Among 10 films that contain barium, one with a surface energy of 0.294 J/m² is sought, within 0.020 J/m². The surface energy comes from PET-OMat-S+D3(BJ) runs in UPET 0.3.1, one candidate after the other. Each candidate's mean nearest-neighbour distance is already known from earlier calculations, as listed below.

| candidate | crystal structure | film | mean nearest-neighbour distance (Å) |
|---|---|---|---|
| BaNaBi(10-10) | P-62m | 7.4 Å | 3.3070 |
| Ba2CdAs2(100) | Cmc2_1 | 9.1 Å | 2.8829 |
| BaSbBr(010) | Fdd2 | 7.7 Å | 3.0238 |
| Ba2SO(11-20) | R-3m | 6.2 Å | 2.7217 |
| BaLiBi(10-10) | P-62m | 7.3 Å | 3.1786 |
| Ba3Zn2As4(010) | C2/m | 6.8 Å | 2.6969 |
| BaCl2(010) | Pnma | 4.7 Å | 3.0564 |
| BaCdSbF(100) | P4/nmm | 9.3 Å | 2.7218 |
| BaAg2S2(11-20) | P-3m1 | 8.8 Å | 2.6374 |
| BaSrO2(11-20) | R-3m | 5.7 Å | 2.5630 |

For films that contain barium, earlier results link a larger mean nearest-neighbour distance to a lower surface energy in most cases, which helps pick the next candidate.

BaSbBr(010) comes first. Its surface energy is 0.396 J/m². Above the target. BaCl2(010) has a larger mean nearest-neighbour distance, 3.0564 Å, and gives 0.286 J/m². This is the crystal that was looked for, so the search ends.